# Crystals that contain antimony: search by effective electron mass

Among 15 crystals that contain antimony, we look for an effective electron mass of 0.59 mₑ, within 0.03 mₑ. One candidate at a time, optB88-vdW calculations in CP2K give the effective electron mass. Previous calculations supply the minimum direct gap for all candidates. We list them here.

| candidate | structure | minimum direct gap (eV) |
|---|---|---|
| NbSbCl8 | Cmmm | 1.11 |
| SnBiSbTe4 | R3m | 0.35 |
| Al6BiSb5 | P-4m2 | 0.99 |
| SrPbSbI | R3m | 1.37 |
| Al6SbP5 | P3m1 | 0.51 |
| TaSbCl8 | Cmmm | 1.38 |
| GeBi2Sb2Te7 | P3m1 | 0.36 |
| Al7Sb2P5 | R3m | 0.72 |
| Cs2NaSbCl6 | Fm-3m | 3.18 |
| GeBiSbTe4 | R3m | 0.32 |
| BiSbBr6 | R3 | 2.35 |
| BiSbTeSe2 | R3m | 0.38 |
| AuSbF4 | Cmmm | 0.47 |
| GaAlSb2 | P-4m2 | 0.30 |
| ScPtSb | half-Heusler | 0.57 |

Earlier results for crystals that contain antimony show that those with a larger minimum direct gap mostly have a larger effective electron mass. We use this to guide the choice. First comes SnBiSbTe4, with a result of 0.13 mₑ. Since the value is too low, we try TaSbCl8, which has a larger minimum direct gap (1.38 eV). It gives 0.57 mₑ. The search therefore ends with this crystal as the one we are looking for.